The task here is to find the pressure at which Si7Ge2Sn7 (P3m1) has a lattice parameter c of 27.505 Å, allowing 0.020 Å either way. The calculations use PBEsol in GPAW. The settings at which I am able to carry out runs are 0, 1, 2, 3 and 4 GPa.

I begin at 0 GPa, which gives 27.754 Å. My result is too high at this point. Since pressure usually shortens the lattice parameters, the next setting should be 2 GPa. It gives 27.491 Å. The result is close enough to the target, so I end the search after two runs. If I interpolate between the runs, the value of exactly 27.505 Å lies at about 1.89 GPa.